The task is to find, among 11 films with (11-20) faces, one with an ionisation energy within 0.100 eV of 4.206 eV. Each candidate requires a separate r2SCAN+rVV10 calculation in the unnamed code.

The band gap of each candidate is known from earlier calculations and is listed below.

```
candidate        crystal structure                   film  band gap (eV)
Si2Ge(11-20)                  P3m1        3.9 Å, H-capped          2.384
BaMg2As2(11-20)              P-3m1                 13.4 Å          1.690
LiNbO3(11-20)                  R3c                 10.3 Å          3.611
InCuO2(11-20)             P6_3/mmc                  6.7 Å          0.540
CaClF(11-20)              P6_3/mmc                  9.8 Å          5.675
SrTa2O6(11-20)               P-31m                 10.6 Å          4.678
Zn2AsBr(11-20)                 R3m                  8.1 Å          1.634
YScIn2N4(11-20)                  –  7 Å, Y at the surface          1.464
ZnMoN2(11-20)             P6_3/mmc                  4.3 Å          0.251
Al5As3P2(11-20)                R3m                  8.0 Å          1.558
NaCoO2(11-20)                 R-3m                 10.1 Å          0.519
```

Rule from earlier results, limited to films with (11-20) faces: a larger band gap mostly goes with a higher ionisation energy. This rule guides the choice.

The first candidate is CaClF(11-20), with an ionisation energy of 6.764 eV. Too high. Next: Si2Ge(11-20), with a smaller band gap (2.384 eV). Result: 5.155 eV. From a straight line through the two latest results, the band gap sought is about 0.443 eV, so NaCoO2(11-20), whose band gap of 0.519 eV is nearest among those remaining, is calculated next. It gives 3.681 eV. A straight line through the last two results puts the target at a band gap of about 1.183 eV. Of the crystals left, YScIn2N4(11-20) comes nearest, with 1.464 eV, and gives 4.254 eV. This is the crystal sought. The search is complete after four runs.